The search looked for a minimum direct gap of 0.634 eV, within 0.100 eV, among 14 crystals of three elements. Each candidate was calculated in turn in GPAW 26.7.0 at the revPBE level. Structural relaxation had been done beforehand with r2SCAN. Each candidate's mean atomic mass had been known before the search and is given here.

```
candidate  structure  mean atomic mass (u)
CaCO3           R-3c                  20.0
Lu3AsSe3         R3m                 119.5
Ti3GeO8         Pmmm                  28.7
WGeO4           Pnna                  53.4
ZrSnO4          Pnc2                  45.7
CsAuBr3       I4/mmm                 113.9
Pb4Se3S         Pmmm                 137.2
HfTi3O8         C2/m                  37.5
ZrSiC2          P3m1                  35.8
ZrTiO4          P2_1                  33.8
AlIn2P3         Imm2                  58.3
SiGeO4          Fmmm                  27.5
AlIn2N3         Imm2                  49.8
PbTiO3          I4/m                  60.6
```

For crystals of three elements, earlier results indicated that the minimum direct gap was mostly smaller where the mean atomic mass was higher. This rule guided the search.

HfTi3O8 was calculated first. Its minimum direct gap was 2.013 eV. The value lay above the target, so PbTiO3, with a higher mean atomic mass (60.6 u), followed. It gave 2.296 eV. The result for PbTiO3 moved away from the target, against the rule of thumb, so the mean atomic mass was not all that counted. To bring the value down, CsAuBr3 was calculated next, its mean atomic mass being 113.9 u and thus higher. The result was 0.630 eV. With this result the crystal sought was found, and no further candidates were calculated.